On the choice of biaxial strain in the (001) plane that gives PtS (P4_2/mmc) a desired band gap

Calculations with PBE in FLEUR are used to determine the biaxial strain in the (001) plane at which PtS (P4_2/mmc) attains a band gap of 0.430 eV, to within 0.007 eV. All structures had first been relaxed with PBEsol, and the present calculations were carried out on these relaxed structures. Only the settings -3, -2, -1 and 0 % are open to calculation, which means that the value in question has to be located within this fixed set.

At -1 %, the starting point, the result is 0.530 eV. Being too high, this calls for a change of setting, but its direction cannot be told from one run. A second run at -3 % gives 0.429 eV. The result falls within the tolerance of the target, and the search is complete after two runs. Interpolating between the runs, one would reach exactly 0.430 eV at about -2.98 %.